Using PBEsol in VASP, I look for the biaxial strain in the (100) plane at which the volume per atom of LaVO4 (I4_1/amd) equals 15.588 Å³, within 0.030 Å³. For this exercise, runs are possible at 0, +1, +2 and +3 % only.

Starting at 0 %, I obtain 14.929 Å³.

The current result is too low. I use the fact that stretching a crystal usually gives it more volume to choose the side, and run +2 %. The result is 15.353 Å³.

By a straight line through the two most recent points, the target lies at about +3.1 %. At +3 %, the closest setting I can use, I get 15.568 Å³.

This meets the target of 15.588 Å³ within the tolerance, and the search stops.